## A survey of crystals that contain arsenic in pursuit of a target formation energy

Among 15 crystals that contain arsenic, the search is for a crystal with a formation energy of −0.629 eV/atom, allowing 0.030 eV/atom. Each candidate's formation energy is computed in turn with r2SCAN+D3(BJ)-ATM in the unnamed plane-wave code.

The table below gives the known mean atomic mass of every candidate.

| candidate | structure | mean atomic mass (u) |
|---|---|---|
| AlGa2InAs4 | Amm2 | 72.62 |
| In2CuAsTe2 | I-4m2 | 103.88 |
| In5SbAs4 | Imm2 | 99.55 |
| NbSiAs | P4/nmm | 65.30 |
| GaAsTeSe2 | R3m | 86.04 |
| AlGaIn2Sb3As | Cm | 95.82 |
| Ga3InSb3As | Amm2 | 95.52 |
| In4SbAsP2 | Pmm2 | 89.74 |
| AlGaB10As2N10 | P1 | 20.61 |
| In5As4P | I-4 | 90.48 |
| As4S3O3 | C2 | 44.39 |
| Sc5As4Se | I4/m | 60.34 |
| In7AsP6 | Cm | 76.04 |
| Al2In2SbAsP2 | Pmm2 | 67.78 |
| Al3As2P | Cmc2_1 | 43.63 |

In crystals that contain arsenic, as earlier calculations show, a higher mean atomic mass mostly coincides with a higher formation energy. The search takes this tendency as its guide. Beginning with AlGaB10As2N10, the formation energy is found to be −0.960 eV/atom. The last result lies below the target, which points to a crystal with a higher mean atomic mass. Al3As2P, at 43.63 u, produces −0.643 eV/atom. This crystal is therefore the one sought, and the search ends here.